At what biaxial strain in the (11-20) plane does LaFe2BiO6 (R3) reach a volume per atom of 11.88 Å³, to within 0.03 Å³? Calculations with PBE in VASP can settle this. For this one, runs can be done at -4.5, -3, -1.5 and 0 % and nowhere in between.

Starting at 0 %, the run gives 12.56 Å³. At this point the result is too high. The physics helps here: stretching a crystal usually gives it more volume. So -1.5 % is the sensible next step, and it returns 12.34 Å³.

From the last two results, a straight line hits the target at roughly -4.6 %. The nearest setting, -4.5 %, gives 11.89 Å³. The result is within the tolerance around the target, which ends the search after three runs.